### InBAsN (P3m1): setting the volume per atom through the choice of pressure

Which pressure brings the volume per atom of InBAsN (P3m1) to 14.38 Å³, within 0.03 Å³? Calculations with rev-vdW-DF2 in VASP 6.6.1 can answer this. Please keep in mind that only 0, 0.5, 1 and 2 GPa can be computed. Intermediate settings are not accessible.

At 0 GPa, the calculation gives 14.90 Å³.

Because pressure lowers the volume per atom, and the current value is too high, the appropriate next step is 1 GPa. The run there gives 14.61 Å³.

A straight line through the last two runs reaches the target at about 1.79 GPa. The nearest available setting is 2 GPa, which gave 14.37 Å³.

This agrees with 14.38 Å³ within the tolerance, so no further runs are needed.